For HfTiN2Cl2 (P2_1/m), the share of Cl replaced by Br that gives a lattice parameter c of 9.283 Å within 0.030 Å is determined with optB88-vdW, using CP2K 2026.2. Only the settings 0, 25, 50, 75 and 100 % are available for runs.

The first run, at 50 %, gives 9.149 Å.

This is too low, and one run does not show which way to go, so a second run is made at 25 %. It gives 9.035 Å.

A straight line through the last two runs reaches the target at about 79 %. The nearest available setting, 75 %, gives 9.300 Å.

The result is close enough to 9.283 Å, so the search is ended. In total, three runs were made.